Consider 15 crystals that contain tantalum. Using PBE in GPAW 26.7.0, we calculate the c-axis Drude plasma energy candidate by candidate until one reaches 4.508 eV within 0.100 eV. For each candidate, the volume per atom has been calculated before, and we gather these values in the table below.

| candidate | structure | volume per atom (Å³) |
|---|---|---|
| TaGa2 | P6/mmm | 16.5 |
| TaNi2 | I4/mmm | 13.3 |
| TaMoN | R3m | 12.8 |
| TaNbGe2 | R-3m | 18.2 |
| TiTaAl2 | I4/mmm | 16.4 |
| HfTaC2 | R-3m | 11.9 |
| TaNbC2 | R-3m | 11.2 |
| ZrTaC2 | R-3m | 12.0 |
| TiTaC2 | R-3m | 10.7 |
| TaWGe | P3m1 | 17.6 |
| TaB2 | P6/mmm | 9.2 |
| TaMo2 | I4/mmm | 16.5 |
| TaNbP2 | P-6m2 | 16.0 |
| TaW2 | I4/mmm | 16.7 |
| TaNbC2 | P-3m1 | 11.8 |

For crystals that contain tantalum, earlier results indicate that volume per atom and c-axis Drude plasma energy mostly run against each other. A larger volume per atom tends to mean a smaller value of c-axis Drude plasma energy, and we let this steer the search. Beginning with TaMo2, we find 6.386 eV. We are above the target and therefore move to a larger volume per atom. For TaNbGe2, at 18.2 Å³, we find 4.522 eV. We have therefore found the crystal we were looking for, after two runs in total.